# Finding the biaxial strain in the (010) plane that gives Na2H3CO4F (P2_1/m) a chosen band gap

I want to find the biaxial strain in the (010) plane at which Na2H3CO4F (P2_1/m) has a band gap of 7.17 eV, within 0.01 eV. For this I use HSE06@PBE in GPAW 26.7.0. For the structures I relied on a prior relaxation with r2SCAN, a separate method from the one behind these numbers. My calculations are limited to the following settings: -2, -1, 0, +1 and +2 %.

To start, I take +1 % and get 7.10 eV. Too low, then. I do not yet know which way to move, so I try 0 %, which gives 7.16 eV. This is close enough. The answer is 0 %, where the value is 7.16 eV.